Goal: a volume per atom of 14.49 Å³ for PtRu2W (Amm2), within 0.02 Å³, set by biaxial strain in the (001) plane. All runs are PET-OMat-S calculations in UPET. Calculations can be set up at -3, -2, -1 and 0 % and at no other settings.

A first calculation at −1 % yields 14.65 Å³. The value is too high. Since stretching a crystal usually gives it more volume, the next run uses −3 %, which gives 14.34 Å³. A straight-line estimate gives about −2.0 %. The nearest setting, −2 %, yields 14.49 Å³. That meets the target within the tolerance. The search stops here after three runs.

All runs are collected in the following table in the order of execution.

<table>
<tr><th>strain (%)</th><th>volume per atom (Å³)</th></tr>
<tr><td>−1</td><td>14.65</td></tr>
<tr><td>−3</td><td>14.34</td></tr>
<tr><td>−2</td><td>14.49</td></tr>
</table>